# Which of the crystals of space group Amm2 has the wanted shear modulus

Which of 11 crystals of space group Amm2 has a shear modulus of 18 GPa, within 2 GPa? The shear modulus is calculated with PET-OMat-S in UPET 0.3.1, one candidate at a time.

From earlier calculations we know the volume per atom of each candidate. These values are collected below.

| candidate | volume per atom (Å³) |
|---|---|
| Cd3CoSe4 | 27.598 |
| TaNb2WMo | 17.252 |
| Co3Pd2RuSi3 | 12.509 |
| TiNbAl3NiRu4 | 14.122 |
| TaReMoP3 | 14.848 |
| Al3BSbAs2P | 21.729 |
| Zr3Ta3In4 | 21.344 |
| ZrNbAg2 | 18.835 |
| Zr2HfAl3Ni3 | 15.881 |
| Zr3Ta3Ga4 | 18.277 |
| Al4As3P | 22.845 |

For crystals of space group Amm2, earlier results show that volume per atom and shear modulus mostly move in opposite directions: a larger volume per atom usually means a lower shear modulus. The choice follows from this.

The first candidate is TaNb2WMo, with a shear modulus of 57 GPa. The value exceeds the target, which points to a crystal with a larger volume per atom. Al3BSbAs2P has 21.729 Å³, and its calculation gives 47 GPa. Too high. A larger volume per atom should help, so the next candidate is Cd3CoSe4, with a volume per atom of 27.598 Å³. It gives 18 GPa. Its value matches the target of 18 GPa within the tolerance, and the search stops after three runs.